Matching a required ionisation energy within films that contain tungsten

Among 10 films that contain tungsten, which one has an ionisation energy of 7.7 eV to within 0.1 eV? I find out by calculating candidates one by one with PBEsol, in VASP.

From earlier calculations, the candidates have the band gaps shown here.

```
candidate	crystal structure	film	band gap (eV)
Zn3W3Se4O8(001)	–	7 Å, Se at the surface	0.34
Hf3W2O10(001)	–	8 Å, W at the surface	0.15
Zn3W3S4O8(001)	–	7 Å, S at the surface	1.85
ZnWO4(001)	P2/c	12.3 Å	2.73
TiWO5(100)	Pmn2_1	5.7 Å	1.64
Sr2MgWO6(100)	I4/m	8.3 Å	1.84
NiWO4(010)	P2/c	5.6 Å	0.65
Li4WO4(101)	I4/m	5.8 Å	1.37
HfWN2O2(010)	Pc	15.1 Å	1.61
HfWO4(100)	P2_1	9.8 Å	0.31
```

The choice is guided by a trend seen earlier for films that contain tungsten. Where the band gap is larger, the ionisation energy is mostly higher as well. Beginning with TiWO5(100), I get 7.1 eV. The result stays under the target, so the next candidate should have a larger band gap. For Zn3W3S4O8(001), with 1.85 eV, I get 6.8 eV. This goes against the rule: Zn3W3S4O8(001) lies further from the target than before. So band gap alone does not settle the matter, and I continue. To bring the value up I take ZnWO4(001), whose band gap of 2.73 eV is larger. It yields 7.7 eV. With this result the crystal matches the target, and I stop.